For Mo2SbS2 (P2_1/m), the share of Mo replaced by Re that brings the density to 7.27 g/cm³ within 0.20 g/cm³ was sought through calculations with PBE in CP2K. Results can be obtained at 0, 25, 50, 75 and 100 %, and at no other settings.

The calculation at 75 %, the first of the series, gave 8.94 g/cm³.

The result exceeds the target. Since one run cannot indicate the direction, a further run was made at 25 %, which yielded 7.15 g/cm³. As this falls within the tolerance, no further settings were examined.